**Setting the density of Ba2Sc4ZrHfO12 (Pm) by pressure**

For Ba2Sc4ZrHfO12 (Pm), I searched for the pressure that gives a density of 6.301 g/cm³, within 0.050 g/cm³. The runs used optB88-vdW in SIESTA 5.4.2. The settings available to me are 0, 4, 8 and 16 GPa, and nothing in between.

Starting at 16 GPa, I got 6.441 g/cm³. The current value is too high. The relevant fact here is that pressure raises the density. Following it, the next setting is 4 GPa. That run gives 6.063 g/cm³.

A linear estimate through the last two runs points to about 11.6 GPa. 8 GPa is the nearest setting available, and it gives 6.197 g/cm³. The search ends without a match. The results for 8 GPa and 16 GPa bracket 6.301 g/cm³, and there is no setting between these two. Still, neither is close enough. I would report 8 GPa, which gives 6.197 g/cm³ and is the closer of the two. A linear estimate puts the crossing at about 11.4 GPa.